Using GFN1-xTB in tblite 0.8.0, we search for the biaxial strain in the (010) plane that gives Si3Ge2SnC2 (Cm) a strain normal to the plane of 0.248 %, within 0.060 %. The choice is limited to -1, -0.5, +0.5 and +1 %, because runs were possible only at these settings.

The search begins at +0.5 %, and the result there is -0.278 %.

Up to this point the value was too low. It is known that a crystal that is stretched in a plane usually gets thinner across it, so the search moved to -0.5 % and obtained 0.242 %. This meets the target within the tolerance, which ended the search.